At what share of Cr replaced by W does the longitudinal speed of sound of Cr (bcc) reach 5.0 km/s, within 0.1 km/s? We answer this with PET-OMAD-S calculations in UPET 0.3.1. Keep the available settings in mind. They are 0, 25, 50, 75 and 100 %, and nothing in between.

The first try is at 25 %, and it gives 5.9 km/s. Too high. We do not yet know which way the setting should move. A second run at 50 % gives 5.4 km/s. A straight line through the last two points meets the target at roughly 70 %. So we try 75 % next. The result is 5.0 km/s. Good, that is within the tolerance. No more runs are needed.